Locating a target value of ionisation energy among films with (110) faces

Which of 14 films with (110) faces has an ionisation energy of 5.342 eV within 0.100 eV? To answer this, candidates were calculated one after another using PBEsol as implemented in GPAW 26.7.0.

The following table lists, for each candidate, the band gap established in earlier calculations.

| candidate | crystal structure | film | band gap (eV) |
|---|---|---|---|
| ZrNF(110) | half-Heusler | 9.1 Å | 2.87 |
| TaBO4(110) | I4_1/amd | 4.4 Å | 2.95 |
| MgZnSe2(110) | I-42d | 4.1 Å | 2.73 |
| SiCO4(110) | C222_1 | 4.4 Å | 6.24 |
| BP(110) | zinc blende | 9.6 Å | 0.39 |
| Ge3Sn(110) | C2/m | 11.9 Å, H-capped | 0.47 |
| Mg2CdO3(110) | I4/mmm | 4.4 Å | 1.40 |
| GaP(110) | zinc blende | 9.7 Å | 0.90 |
| ScTaO4(110) | I4_1md | 7.1 Å | 3.37 |
| HgTe(110) | zinc blende | 6.9 Å | 0.78 |
| Pb2TeS(110) | P4/mmm | 6.3 Å | 0.78 |
| LiI(110) | rock salt | 17.0 Å | 3.73 |
| ZnSiAs2(110) | I-42d | 4.0 Å | 1.17 |
| Ag3IBr2(110) | I4/mmm | 8.7 Å | 0.84 |

Among films with (110) faces, a larger band gap has in earlier results mostly gone with a higher ionisation energy. The selection of candidates was guided accordingly.

For ZnSiAs2(110), taken first, the result is 5.535 eV. This is too high, so a crystal with a smaller band gap was chosen next: GaP(110), with a band gap of 0.90 eV. It gives 5.357 eV. The search is thus completed with GaP(110), whose value of 5.357 eV meets the target, after two runs.